### A survey of aluminium vacancies for a prescribed defect formation energy

Among 15 aluminium vacancies, a crystal is sought with a defect formation energy of 11.26 eV, within a tolerance of 0.40 eV. The defect formation energy of each candidate is calculated in turn with PBE, using the unnamed plane-wave code.

Previous calculations supply the following values of the maximum shift of a host atom for the candidates.

| candidate | crystal structure | defect | max. shift of a host atom (Å) |
|---|---|---|---|
| AlGaGeO5 | Pc | Al vacancy (5-fold site), cell of 31 atoms | 0.539 |
| Y3Ti3Al2C2 | P4mm | Al vacancy (8-fold site), cell of 29 atoms | 0.236 |
| AlIn2As3 | P3m1 | Al vacancy (site 1 of 2), cell of 47 atoms | 0.164 |
| Al3As2P | Imm2 | Al vacancy (next to 2 As and 2 P), cell of 29 atoms | 0.096 |
| MgAlInO4 | R3m | Al vacancy, cell of 27 atoms | 0.382 |
| AlN | wurtzite | Al vacancy, cell of 35 atoms | 0.222 |
| Sc2AlGaO6 | R3 | Al vacancy, cell of 39 atoms | 0.348 |
| TiTaAl4 | Amm2 | Al vacancy (site 2 of 4), cell of 35 atoms | 0.110 |
| Al2In2AsP3 | Amm2 | Al vacancy (next to 2 As and 2 P), cell of 31 atoms | 0.248 |
| Hf4AlN3 | P6_3/mmc | Al vacancy, cell of 47 atoms | 0.056 |
| Zn2Al3InO8 | Cm | Al vacancy (site 2 of 3), cell of 27 atoms | 0.903 |
| AlGa3P4 | P-4m2 | Al vacancy, cell of 31 atoms | 0.060 |
| TaAlN2O | Cc | Al vacancy, cell of 39 atoms | 0.380 |
| Al6CoIr5 | Cmmm | Al vacancy (next to 6 Al, 1 Co and 7 Ir), cell of 35 atoms | 0.071 |
| Al3NiCu2 | P2/m | Al vacancy (next to 4 Cu and 4 Ni), cell of 23 atoms | 0.179 |

Previous results for aluminium vacancies indicate that the defect formation energy is mostly higher where the maximum shift of a host atom is larger. This relation informs the selection.

The first calculation, for the Al vacancy in Hf4AlN3, gives a defect formation energy of 3.30 eV.

The result lies below the target. A candidate with a larger maximum shift of a host atom is therefore selected, namely the Al vacancy in AlGaGeO5, at 0.539 Å, and its calculation yields 12.40 eV.

A linear estimate from the last two results suggests a maximum shift of a host atom of roughly 0.478 Å. Among the candidates left, the Al vacancy in MgAlInO4 (0.382 Å) is nearest, and its calculation yields 11.22 eV.

With this value, the crystal meets the target of 11.26 eV and the search is complete after three runs.